# Biaxial strain in the (001) plane as a control on the minimum direct gap of BaCaTi2O6 (Amm2)

Calculations with PBE in GPAW 26.7.0 are used to determine the biaxial strain in the (001) plane at which BaCaTi2O6 (Amm2) has a minimum direct gap of 2.616 eV, to within 0.004 eV. Calculations are available only at the following settings: -1.5, -1, -0.5 and 0 %.

At −1 %, the initial run returns 2.666 eV.

As the result is too high and the direction of change is not yet known, a second calculation at 0 % follows, giving 2.615 eV.

With the result now inside the tolerance, the search ends. It required two runs in all.